At which pressure does the mean nearest-neighbour distance of CoAgPtRu (Pmmm) reach 2.6649 Å, to within 0.0008 Å? Calculations with PBEsol in VASP 6.6.1 answer the question. The available runs cover 0, 1.5, 3 and 4.5 GPa and nothing in between.

The first run, at 0 GPa, gives 2.6758 Å. The value so far is too high. Since pressure usually brings the atoms closer together, the next setting to try is 1.5 GPa, which gives 2.6700 Å.

The last two results, joined by a straight line, suggest about 2.8 GPa. At 3 GPa, the nearest setting on offer, the value is 2.6646 Å. This result falls inside the tolerance, and the search stops here.